TaAlO4 (Pbcn): finding the right biaxial strain in the (001) plane for a target in-plane stress

Take TaAlO4 (Pbcn). Which biaxial strain in the (001) plane gives it an in-plane stress of -2.095 GPa, to within 0.400 GPa? We'll find out by running PBEsol in VASP. The choices are -1, -0.5, +0.5 and +1 %. Those are the only settings we can run.

We start at +1 %. That gives 4.179 GPa. So far the value is too high. We know that more stretching needs more tensile stress. So the next setting is +0.5 %. It gives 2.123 GPa. Put a straight line through those two points. The target sits at roughly -0.53 %. We run -0.5 %, the nearest setting, and get -2.191 GPa. That is within the tolerance. We stop here.

Here is the full list of runs, in the order they were done.

| strain (%) | in-plane stress (GPa) |
|---|---|
| 1 | 4.179 |
| 0.5 | 2.123 |
| -0.5 | -2.191 |